The elastic constant C33 of 12 crystals that contain aluminium is calculated one candidate at a time, with PET-OMat-S in UPET, until one reaches 181.96 GPa within 9.00 GPa. Values of the formation energy, taken from earlier calculations, are listed for all candidates.

| candidate | formation energy (eV/atom) |
|---|---|
| Al3CuIr (P3m1) | −0.5869 |
| LiAl3Ni12 (P4/mmm) | −0.3150 |
| MgAl4 (R-3m) | 0.0253 |
| AlGa5As6 (P3m1) | −0.3565 |
| AlIn4P2N3 (R3m) | −0.0665 |
| ScAl2InN4 (P4/mmm) | −0.8285 |
| Al3CuRu2 (P4/mmm) | −0.5713 |
| Al2PN (R-3m) | −0.4838 |
| Al2CS (P3m1) | −0.4698 |
| TaAl10Fe (P312) | −0.1268 |
| NbAlCN (P4/mmm) | −0.5304 |
| BaZrAl6 (P4/mmm) | −0.1161 |

Earlier results for crystals that contain aluminium show that a higher formation energy mostly goes with a lower elastic constant C33. This guides the choice of candidates. For Al3CuRu2, the first candidate, the elastic constant C33 is 284.61 GPa. The value lies above the target, so LiAl3Ni12 is chosen for its higher formation energy, −0.3150 eV/atom. It yields 213.46 GPa. Following a linear estimate, the target should lie at a formation energy of about −0.2015 eV/atom. No remaining crystal is closer to this than TaAl10Fe, at −0.1268 eV/atom. Its result is 210.13 GPa. Too high. Next is a crystal with a higher formation energy: AlIn4P2N3, at −0.0665 eV/atom. It gives 187.88 GPa. The result is within the tolerance. This crystal is the one sought, found after four runs.